Which of 11 crystals of three elements has a density of states near the Fermi level of 1.218 states/eV per atom, within 0.040 states/eV per atom? The density of states near the Fermi level is calculated for one candidate at a time, with WC+SOC in FLEUR MaX-R8.1. The structures used here were obtained beforehand by relaxation with PBEsol.

For all candidates, the mean atomic mass is known beforehand. The values are listed below.

```
candidate	mean atomic mass (u)
TaVC2 (P4/mmm)	64.0
LuFe2Si2 (I4/mmm)	68.6
NiPd2Si6 (Immm)	48.9
AlIn2As3 (P-3m1)	80.2
Cu2PtRh (I4/mmm)	106.3
In2AsP (R-3m)	83.9
CoPtSi4 (P4/mmm)	61.1
TaSiC2 (R-3m)	58.3
Co2NiSi6 (Immm)	38.3
GaIn3P4 (Pmmm)	67.3
TiNbMo2 (Heusler)	83.2
```

For crystals of three elements, earlier results indicate that the mean atomic mass and the density of states near the Fermi level mostly rise together. Candidates were therefore chosen on this basis. The search begins with NiPd2Si6, which gives 0.294 states/eV per atom. A crystal with a higher mean atomic mass is required, as the last value is too low. Cu2PtRh, whose mean atomic mass is 106.3 u, yields 1.435 states/eV per atom. A straight line through the last two results puts the target at a mean atomic mass of about 95.4 u. Of the remaining candidates, In2AsP comes closest with 83.9 u, and it gives 0.529 states/eV per atom. For the mean atomic mass, the data obtained so far and the rule guiding the search place the wanted crystal between 83.9 u and 106.3 u. No untried candidate is found in this range, and the search is therefore closed without a match. Across three runs, the result nearest to 1.218 states/eV per atom was recorded for Cu2PtRh, at 1.435 states/eV per atom.